Which of 16 crystals that contain titanium has a mean nearest-neighbour distance of 2.22 Å, within 0.03 Å? Candidates are calculated one by one with r2SCAN in the unnamed code.

Candidates with their known mean atomic mass:

| candidate | structure | mean atomic mass (u) |
|---|---|---|
| ZrTiSi | P-62m | 56 |
| Ti2CuRu | P4mm | 65 |
| Ti2MoCN2 | I4/mmm | 39 |
| Ti2BC | P2_1/m | 30 |
| Ti2NiMo | Heusler | 63 |
| TiB | Cmcm | 29 |
| TiAl | CsCl type | 37 |
| HfTiWC3 | P3m1 | 74 |
| Zr2HfTiO8 | P-4m2 | 45 |
| HfTi4N5 | R-3m | 44 |
| Sr2TiRuO6 | Fm-3m | 42 |
| Ti3Ag2P6TeO24 | R3 | 29 |
| HfTiSi2O8 | Immm | 34 |
| TiO2 | fluorite | 27 |
| Ti4W5 | P-3m1 | 123 |
| Hf2Ti2NbN5 | Imm2 | 62 |

Among crystals that contain titanium, earlier results link a higher mean atomic mass to a larger mean nearest-neighbour distance in most cases. The search uses this to pick the next candidate.

First candidate: Ti4W5. Mean nearest-neighbour distance: 2.61 Å.

Result too high. Next candidate HfTiWC3, mean atomic mass 74 u, lower than before. Result 2.20 Å.

That matches the target of 2.22 Å, so this crystal is the answer. Search closed after two runs.